Among 12 films with (110) faces, one is sought whose surface energy equals 1.338 J/m² within 0.090 J/m². Each candidate is calculated in turn with SevenNet-l3i5+D3(BJ) in SevenNet 0.13.0.

Values of the mean nearest-neighbour distance for the candidates are known from earlier calculations and are collected below.

```
candidate,crystal structure,film,mean nearest-neighbour distance (Å)
AlAgS2(110),I-42d,6.0 Å,2.28
GeO2(110),rutile,9.5 Å,1.86
AlSb(110),zinc blende,13.1 Å,2.65
MgO(110),rock salt,4.5 Å,2.08
MgSiAs2(110),I-42d,4.2 Å,2.35
InAs(110),zinc blende,8.6 Å,2.65
HfSiO4(110),F-43m,8.8 Å,1.68
AlN(110),zinc blende,15.6 Å,1.87
Ta2O5(110),Cmmm,11.1 Å,1.91
CsRbClF(110),P4mm,9.5 Å,2.86
ZrHfO4(110),I4_1/a,7.1 Å,2.03
SrCl2(110),fluorite,7.3 Å,2.96
```

In earlier results for films with (110) faces, those with a larger mean nearest-neighbour distance mostly had a lower surface energy. The search relies on this trend when choosing candidates.

1. The search begins with HfSiO4(110), and the calculation gives 1.555 J/m².
2. Because the last result is too high, the search moves to a crystal with a larger mean nearest-neighbour distance, namely GeO2(110) (1.86 Å). The result is 1.297 J/m².

Since this result is within the tolerance of the target value, the search among the candidates is complete.